Finding the biaxial strain in the (0001) plane that gives TaNbC2 (R-3m) a chosen mean nearest-neighbour distance

At which biaxial strain in the (0001) plane does the mean nearest-neighbour distance of TaNbC2 (R-3m) come to 2.263 Å, within 0.002 Å? Calculations with MACE-MPA-0 in MACE answer this. Runs are available only at the following settings: 0, +1.2, +2.4 and +3.6 %.

A first run at 0 % yields 2.238 Å. Going to +1.2 % is the natural next step, because the value is too low and stretching a crystal usually moves its atoms apart. The run at +1.2 % gives 2.248 Å. Going the same way a bit further, the run at +3.6 % gives 2.270 Å. The last two runs, joined by a straight line, give an estimate of about +2.8 %. The next run therefore goes to +2.4 %, the nearest available setting, giving 2.259 Å. The search ends without a match. Settings +2.4 % and +3.6 % are neighbours, and the target of 2.263 Å falls between their results, yet both miss the tolerance. The nearer one is +2.4 %, which gives 2.259 Å. Drawing a straight line between the two results puts 2.263 Å at roughly +2.8 %.